The search described here concerns the share of Zn replaced by Cu at which the Debye temperature of ZnO (rock salt) attains 442.1 K, allowing a deviation of 2.0 K. It relies on calculations with SevenNet-l3i5, run in SevenNet. Only the settings 0, 25, 50, 75 and 100 % are accessible to calculation.

A first calculation is carried out at 75 % and returns 417.3 K. This value is too low, and a single run does not indicate in which direction to proceed. A second run is therefore made at 25 %, giving 442.7 K. With this result the target of 442.1 K is met within the tolerance, and the search is complete.